# Target effective electron mass among crystals that contain zinc

Among 9 crystals that contain zinc, we look for one with an effective electron mass of 0.7 mₑ within 0.1 mₑ. The effective electron mass is calculated for one candidate at a time with r2SCAN in the unnamed plane-wave code.

The band gap of each candidate is known from earlier calculations. The values are listed below.

```
candidate    structure  band gap (eV)
MgZnS2            P3m1            3.0
ZnAlPSe            R3m            2.5
Mg2Zn2CdSe5      I-4m2            2.0
Zn2Cd2Te3Se       P3m1            0.7
ZnCO3             R-3c            4.4
MgZn2C3N6         C2/m            2.9
Zn4BeSe5           I-4            2.4
ZnSiP2           I-42d            1.5
MgZn5Te5S         P3m1            1.1
```

Among crystals that contain zinc, a larger band gap mostly goes with a larger effective electron mass. This is known from earlier results. We use it to choose the next candidate.

The search starts with MgZn5Te5S, which gives 0.2 mₑ. Too low a result calls for a larger band gap. The candidate MgZnS2, at 3.0 eV, gives 0.2 mₑ. This result is too low, so the next candidate should have a larger band gap. It is ZnCO3, with a band gap of 4.4 eV, and gives 0.7 mₑ. At 0.7 mₑ, ZnCO3 meets the target of 0.7 mₑ, after three runs.